Target: a density of 4.66 g/cm³ for Sc3Al3Ga5BN12 (P31m), within 0.01 g/cm³. Setting varied: biaxial strain in the (10-10) plane. Each run is calculated with PBEsol in the unnamed plane-wave code. Calculations can be performed at -3, -2, -1 and 0 % only.

The search starts at 0 %, where the result is 4.56 g/cm³.
It is known that stretching a crystal usually lowers its density. As the value so far is too low, -2 % is the appropriate next setting. It yields 4.67 g/cm³.
This is within the tolerance of the target, and the search ends after two runs.
Exactly 4.66 g/cm³ would follow at about -1.82 %, by interpolation between the runs.